Screening crystals that contain caesium for a chosen value of the density

This section seeks, among 8 crystals that contain caesium, one whose density is 4.491 g/cm³ within 0.040 g/cm³. Each candidate is calculated in turn with PET-OMat-S in UPET 0.3.1.

For all candidates, the known mean atomic mass is given in the following table.

| candidate | mean atomic mass (u) |
|---|---|
| Cs2SnPbI6 (Pmn2_1) | 135 |
| CsGeI3 (R3m) | 117 |
| Cs3CuF5 (P4/mbm) | 62 |
| Cs2YInBrCl5 (I4mm) | 73 |
| Cs2ZrCu3F12 (R-3m) | 43 |
| CsTi2PC (P4mm) | 54 |
| Cs2PbCl6 (Fm-3m) | 76 |
| Cs2PdAs2 (Cmcm) | 104 |

Among crystals that contain caesium, a higher mean atomic mass has mostly gone with a higher density in earlier results, and the choice of candidates follows this.

The first candidate is Cs2PbCl6, with a density of 3.568 g/cm³. Next comes Cs2SnPbI6, chosen for its higher mean atomic mass of 135 u because the last result was too low, and it yields 4.691 g/cm³. The last two results, joined by a straight line, point to a mean atomic mass of about 124 u. With 117 u, CsGeI3 comes closest of the remaining candidates. Its result is 4.217 g/cm³. After three runs, the search ends without a match. Going by the results so far and the rule that guided the search, the wanted crystal should have a mean atomic mass between 117 u and 135 u, yet none of the untried candidates falls in that range. The closest result was that of Cs2SnPbI6, with 4.691 g/cm³.